What share of Na replaced by Li brings the lattice parameter a of NaH (rock salt) to 4.0339 Å? We accept anything within 0.0400 Å and find it with r2SCAN calculations in GPAW. The list of possible settings is short: 0, 25, 50, 75 and 100 %. Nothing outside that list can be run.

Starting at 75 %, we get 4.2783 Å. The result is too high, and we need a second point to know which way to move. At 25 % we get 4.6441 Å. The last step took us further from the target, so we switch sides and run at 100 %. The result is 4.0210 Å. This is close enough to 4.0339 Å, and we can stop after three runs.